**The biaxial strain in the (10-10) plane at which K5AuAs2 (P6_3/mmc) reaches a given minimum direct gap**

Target: a minimum direct gap of 0.37 eV for K5AuAs2 (P6_3/mmc), within 0.01 eV. Variable: biaxial strain in the (10-10) plane. Method: PBE+D4 in CP2K. Before these calculations, the structures were relaxed with PBEsol. Runs can be made only at -0.8, 0, +0.8 and +1.6 %. Settings in between cannot be run.

First run: 0 %, giving 0.47 eV.
This is too high. One run does not show the direction. A second run at -0.8 % gives 0.51 eV.
From the last two runs, a straight line puts the target at about +2.00 %. At +1.6 % the value is 0.37 eV.
This lies within the tolerance. The search ends.